## Candidates from crystals that contain manganese for a required density of states near the Fermi level

Which of 11 crystals that contain manganese has a density of states near the Fermi level of 0.94 states/eV per atom, within 0.03 states/eV per atom? The density of states near the Fermi level is calculated with r2SCAN in the unnamed plane-wave code, one candidate at a time. Structures were relaxed beforehand with PBE.

Before starting, the mean atomic mass of each crystal is available, as follows.

```
candidate         mean atomic mass (u)
MnSnBi2O6 (Cm)                      69
MnNiP (P-62m)                       48
Ta3Mn3Sb2 (Pmm2)                   119
MnAl2Ni (P4/mmm)                    42
TaMn (Cmmm)                        118
MnCo2Pd (P4mm)                      70
Mn3Co3Pt2 (P4mm)                    91
Zr3Mn3Bi2 (R32)                    107
MnGaInO4 (R3m)                      43
MnAl2Ag (P4/mmm)                    54
MnFe2Pt (Pmm2)                      90
```

Within crystals that contain manganese, earlier results suggest that a higher mean atomic mass mostly means a higher density of states near the Fermi level. Candidates picked with that in mind.

For MnAl2Ni, taken first, the calculated density of states near the Fermi level is 0.48 states/eV per atom. Going to a higher mean atomic mass because the value is too low: MnFe2Pt, mean atomic mass 90 u, result 0.63 states/eV per atom. Since the last result is too low, tried TaMn (a higher mean atomic mass, 118 u) and got 1.12 states/eV per atom. Linear estimate from the last two results: target near a mean atomic mass of 108 u. Closest remaining candidate is Zr3Mn3Bi2 (107 u). Result: 0.82 states/eV per atom. Stopping the search here. Judging by the results and the rule behind the search, the wanted mean atomic mass should lie between 107 u and 118 u, and there is no untried candidate in that range. Closest so far is Zr3Mn3Bi2 at 0.82 states/eV per atom, against a target of 0.94 states/eV per atom.